For In2S3 (Cc), the share of S replaced by Se yielding a formation energy of -0.74 eV/atom to within 0.01 eV/atom is sought. PET-MAD-S 1.6 calculations with UPET are used for this purpose. Runs could be performed at 0, 33.3, 66.7, 83.3 and 100 % only.

The first run, at 83.3 %, gives -0.70 eV/atom. This exceeds the target, and with only one run available the direction of change is unknown. A run at 100 % gives -0.69 eV/atom.

As the value moved away from the target, the search is turned around, and the next run at 33.3 % yields -0.74 eV/atom. With this value, the target of -0.74 eV/atom is reached within the tolerance after three runs, and the search was stopped.